### Search of crystals that contain antimony for a given band gap

Target: a band gap of 3.352 eV within 0.100 eV, among 12 crystals that contain antimony. Each candidate is calculated in turn with HSE06 in VASP 6.6.1. Structures had been relaxed with PBEsol before these calculations. Already known for all candidates is the mean atomic mass:

```
candidate      structure  mean atomic mass (u)
KIn3Sb2Te2         P-4m2                110.28
Ga3InSb4           P-43m                101.38
Li3SbO4           I4/mmm                 25.82
AlIn4Sb5            Imm2                109.51
InSb              P4/nmm                118.29
Y4SbP3             Pm-3m                 71.29
Ba4BiSb             I4mm                146.68
LuPtSb      half-Heusler                163.94
AlInSbN             P3m1                 69.39
Al6Sb3AsP2          Pmm2                 55.34
SbBr3               P6_3                 90.37
Pb2SbF            P4/mmm                138.79
```

In earlier results for crystals that contain antimony, the band gap is mostly smaller where the mean atomic mass is higher. Candidates are chosen accordingly. For Ba4BiSb, the first candidate, the band gap is 0.000 eV. To bring the value up, Al6Sb3AsP2 with a lower mean atomic mass (55.34 u) is calculated next: 1.007 eV. The result is too low, so Li3SbO4 follows, with a lower mean atomic mass of 25.82 u. It yields 3.510 eV. Search ended without a match after three runs. From the results and the search rule, the wanted crystal should have a mean atomic mass between 25.82 u and 55.34 u, but no untried candidate falls in that range. Closest result: Li3SbO4, at 3.510 eV.